On the pressure required for a chosen density in TiAl (WC type)

This study identifies, by calculation, the pressure required for the density of TiAl (WC type) to equal 4.020 g/cm³ within 0.020 g/cm³. All runs use RPBE as implemented in ABINIT. The search is restricted to the discrete settings 0, 4, 8 and 12 GPa.

The first calculation, at 0 GPa, gives 3.632 g/cm³. The present value is too low. Because pressure raises the density, the appropriate next setting is 8 GPa, and this yields 3.898 g/cm³. A straight line through the last two runs reaches the target at approximately 11.7 GPa. The nearest available setting, 12 GPa, gives 4.014 g/cm³. As this matches 4.020 g/cm³ within the tolerance, the procedure is complete after three runs.